# Films that contain iron screened for a target net spin moment per atom

Which of 10 films that contain iron has a net spin moment per atom of 2.18 μB, within 0.08 μB? The net spin moment per atom is calculated with PBE in GPAW, one candidate at a time. Geometries: relaxed earlier with PBEsol. From earlier calculations, the density of states near the Fermi level is available for every candidate. These values are tabulated below.

```
candidate       crystal structure                     film  DOS within 0.2 eV of the Fermi level (states/eV per atom)
FeRh(110)                       –   8 Å, Fe at the surface                                                        0.8
FeNiPt2(110)                    –   8 Å, Ni at the surface                                                        0.8
Ga2Fe3B10(010)                  –   8 Å, Ga at the surface                                                        0.2
FeCo(10-10)                  R-3m                    5.7 Å                                                        1.1
Fe3B10P2(010)                   –    8 Å, P at the surface                                                        0.4
Al2Fe3Co5(110)                  –  10 Å, Al at the surface                                                        0.6
FePt(101)                  P4/mmm                   10.9 Å                                                        0.8
FeCoB(110)                   Fmmm                    5.3 Å                                                        0.9
LaFe2BiP(101)                   –   7 Å, Bi at the surface                                                        0.6
Fe3Co5Pt2(110)                  –  10 Å, Pt at the surface                                                        0.9
```

Earlier results for films that contain iron show that those with a higher density of states near the Fermi level mostly have a larger net spin moment per atom. This trend, which holds for films that contain iron, was used to guide the choice. Al2Fe3Co5(110) is calculated first: 1.41 μB. Too low. Next is FeCoB(110), whose density of states near the Fermi level is higher (0.9 states/eV per atom). Result: 1.04 μB. Departure from the rule of thumb at FeCoB(110): the result moved away from the target. More than the density of states near the Fermi level is involved. The search is continued. To raise the value, FeCo(10-10) is calculated (density of states near the Fermi level 1.1 states/eV per atom, higher): 2.18 μB. FeCo(10-10) gives 2.18 μB, which is accepted.